Calculations with r2SCAN in the unnamed code, performed for one candidate at a time, were used to find which of 15 crystals that contain manganese has a net spin moment per atom of 1.79 μB, within 0.06 μB. As a starting point, the following table gives the density of states near the Fermi level of each candidate from earlier calculations.

```
candidate                  DOS within 0.2 eV of the Fermi level (states/eV per atom)
Mn2Ni3Pt3 (P4mm)                                                                0.51
MnB (I4_1/amd)                                                                  0.29
MnPbO2 (Cmcm)                                                                   0.18
MnPt (CsCl type)                                                                0.44
MnHg (CsCl type)                                                                0.42
MnAlFe2 (Heusler)                                                               0.91
BaMnO3 (cubic perovskite)                                                       0.20
MnCo5Ni2 (I4/mmm)                                                               0.56
Mn2Pt3Ir3B2 (P4mm)                                                              0.38
MnRhP4 (P2/m)                                                                   0.25
MnPtSb (half-Heusler)                                                           0.30
Mn4Co3Pt (P4/mmm)                                                               0.66
SrMn2BiO6 (I4mm)                                                                0.11
MnAu2 (I4/mmm)                                                                  0.31
MnFeF6 (R-3)                                                                    0.24
```

Among crystals that contain manganese, a higher density of states near the Fermi level has mostly gone with a larger net spin moment per atom in earlier results. The search was guided by this relation. For BaMnO3, the first candidate, the calculated net spin moment per atom is 0.61 μB. The result falls short of the target. Moving to a higher density of states near the Fermi level, we calculated MnCo5Ni2 (0.56 states/eV per atom) and obtained 1.76 μB. This crystal is therefore the one sought, and the search ended after two runs.